# Effect of share of Se replaced by Te on the band gap of Sn3Se4S2 (single layer), with a target value in view

At which share of Se replaced by Te does the band gap of Sn3Se4S2 (single layer) reach 0.885 eV, within 0.040 eV? I answer this with PBEsol calculations in Quantum ESPRESSO 7.5. Available settings: 0, 25, 50 and 100 %. Calculations at other settings are not possible.

The first run, at 50 %, gives 0.470 eV. Too low so far. I probe 25 % to see which way the value moves, and obtain 0.491 eV. The last step went the right way but not far enough, so I go on to 0 %. It gives 0.886 eV. It matches the target of 0.885 eV within the tolerance. Search complete.